## Searching over the share of Se replaced by Te to reach a target formation energy for Ge4Se3S (Pm)

The task was to find the share of Se replaced by Te that brought the formation energy of Ge4Se3S (Pm) to -0.2341 eV/atom, within 0.0070 eV/atom. Each run was an rVV10 calculation done in VASP. We could only run calculations at 0, 33.3, 66.7 and 100 %, so we limited the search to these settings.

At 0 %, the first calculation gave -0.3003 eV/atom. We had started at one end of the range, and the result there was already too low. Because no setting lay further out on that side, the search could only continue in the other direction. The next run used 66.7 % and returned -0.1828 eV/atom.

We drew a straight line through the last two results. It crossed the target at about 38 %, so we ran the nearest available setting, 33.3 %, and got -0.2378 eV/atom. This was within the tolerance, so the search stopped here.